# The elastic constant C12 of crystals of space group I-4m2 and the search for a target value

For a set of 15 crystals of space group I-4m2, the task is to find one with an elastic constant C12 of 25.9 GPa, within 1.0 GPa. Candidates are calculated one by one with r2SCAN in VASP 6.6.1.

The formation energy of each candidate is known from earlier calculations and is listed in the table below.

| candidate | formation energy (eV/atom) |
|---|---|
| ScAl2N3 | -1.65 |
| Ga3SbAs2 | -0.35 |
| In3As2P | -0.38 |
| AlIn4Sb5 | -0.23 |
| AlIn2AsP2 | -0.47 |
| Ga3As2P | -0.47 |
| Mg3Hg2Te5 | -0.70 |
| Al3As2P | -0.66 |
| Mg3Hg2Se5 | -0.97 |
| GaIn2Sb2P | -0.24 |
| Mg3Hg2S5 | -1.06 |
| LaNbSiGeO8 | -2.75 |
| Cd3Se2S | -0.76 |
| Ga3As2N | -0.26 |
| Al4GaAs3P2 | -0.62 |

Among crystals of space group I-4m2, a higher formation energy has mostly come with a lower elastic constant C12 in earlier results. The search used this to decide which candidate to try.

Al3As2P is calculated first, with a result of 30.5 GPa. The result is above the target, so we choose a crystal with a higher formation energy, namely In3As2P (-0.38 eV/atom). It gives 26.6 GPa. The search stopped here, since this crystal gives the required value within the tolerance.